For Pt4Si3Ge (Pmc2_1), we search for the strain along [010] under uniaxial stress that gives a volume per atom of 15.354 Å³, within 0.010 Å³. Each run uses r2SCAN in VASP 6.6.1. Only -2, -1, 0, +1 and +2 % are available as settings for the runs.

Starting at +1 %, we obtain 15.496 Å³. So far the result is too high. We know that stretching a crystal usually gives it more volume, so the next run uses 0 % and gives 15.447 Å³.

A straight line through the last two runs reaches the target at about -1.9 %. The nearest available setting is -2 %, which gives 15.352 Å³. The result falls within the tolerance, and we stop after three runs.